Using PBEsol in VASP, we look for a crystal with a volume per atom of 13.91 Å³, within 0.70 Å³, among 10 crystals that contain lanthanum. The candidates are calculated one by one. Each candidate comes with a known mean atomic mass, shown in this table.

```
candidate     structure  mean atomic mass (u)
CsLaTi2Se6        P-6m2                 84.14
La2Sc4GaInN8       Cmmm                 47.14
K3La2YTe6          C2/m                104.13
La2C2BrN4Cl          Pm                 47.32
LaYO3              P3m1                 55.16
La2HfZnO6         Fm-3m                 61.77
La4PTe3           Pm-3m                121.18
La2TaAlO7          Cmmm                 54.34
LaTiAl2O6        P4/mmm                 33.67
La2YAlO6            R-3                 48.97
```

To choose the next candidate, we use a trend seen in earlier results for crystals that contain lanthanum: those with a higher mean atomic mass mostly have a larger volume per atom. Our first run is for La2Sc4GaInN8, which gives 13.16 Å³. The value is too low, so we choose La2YAlO6, which has a higher mean atomic mass of 48.97 u. The calculation gives 12.86 Å³. The result for La2YAlO6 moved away from the target, against the rule of thumb. So the mean atomic mass is not all that counts. We continue the search. We need a higher result, which points to a higher mean atomic mass. La2TaAlO7, with 54.34 u, gives 13.99 Å³. The result is within the tolerance, and this crystal is the one the search was after.